A target minimum direct gap among films with (110) faces

We're looking through 10 films with (110) faces for a minimum direct gap of 1.95 eV, with a tolerance of 0.10 eV. The minimum direct gap of each candidate is calculated with PBEsol in the unnamed code as we go. Earlier calculations have the mean nearest-neighbour distance for all the candidates, listed below.

```
candidate,crystal structure,film,mean nearest-neighbour distance (Å)
SiGeO4(110),I4_1md,4.3 Å,1.74
Sr2SnO4(110),Cmce,7.8 Å,2.11
K2NaAlF6(110),Fm-3m,8.6 Å,2.02
ZnO(110),P4_2/mnm,5.9 Å,1.87
KNaSe(110),half-Heusler,10.3 Å,2.97
BeSnP2(110),I-42d,5.7 Å,2.22
Cs2PtBr6(110),–,"8 Å, Br at the surface",2.72
In2SbAs(110),I-42d,13.4 Å,2.68
SnSiO4(110),C222_1,10.2 Å,1.69
CdGeAs2(110),I-42d,12.6 Å,2.47
```

So for films with (110) faces, earlier results say the mean nearest-neighbour distance and the minimum direct gap mostly move in opposite directions. A larger mean nearest-neighbour distance tends to mean a smaller minimum direct gap, and we pick on that basis. We start with SnSiO4(110), whose minimum direct gap comes out as 2.76 eV. That is too high, so a crystal with a larger mean nearest-neighbour distance comes next: K2NaAlF6(110), with a mean nearest-neighbour distance of 2.02 Å. It gives 5.50 eV. That didn't go as expected. With K2NaAlF6(110) we landed further from the target, so clearly the mean nearest-neighbour distance isn't all that matters. Since the result lies above the target, I pick KNaSe(110), whose mean nearest-neighbour distance is larger at 2.97 Å. It gives 2.00 eV. That matches 1.95 eV, so the search ends here after three runs.